## Searching among crystals that contain germanium for a crystal with a chosen density

This workflow searches 12 crystals that contain germanium for one whose density equals 8.866 g/cm³ to within 0.200 g/cm³, calculating candidates one after another with PBEsol in VASP 6.6.1.

The mean atomic mass of every candidate is already known and is listed in the table below.

```
candidate    structure  mean atomic mass (u)
ZnGeO2              Pm                  42.5
BaGe2PbO6        Fm-3m                  58.6
Ge3SnO8           Pmmm                  38.7
Ti2W2Si3Ge        Pmm2                  77.5
TiGeO4            Pnc2                  30.7
GeS2            rutile                  45.6
Ge4PbSe5        I4/mmm                  89.3
MnFe2PtGe2        P3m1                  84.5
GePb3C2           P3m1                 119.7
V4GeSn3H4        P-6m2                  53.0
ZrHfTiGeO8          P2                  43.2
HfTi3Si2Ge2         Pm                  65.4
```

Earlier results for crystals that contain germanium indicate that a higher mean atomic mass mostly goes with a higher density, and the workflow uses this to choose among the candidates. The first calculation, for Ge3SnO8, yields 6.334 g/cm³. The result falls short of the target, so the search moves to Ti2W2Si3Ge, whose mean atomic mass of 77.5 u is higher. It gives 8.811 g/cm³. Since the result lies within the tolerance around the target of 8.866 g/cm³, this crystal is the one sought, and the search is complete.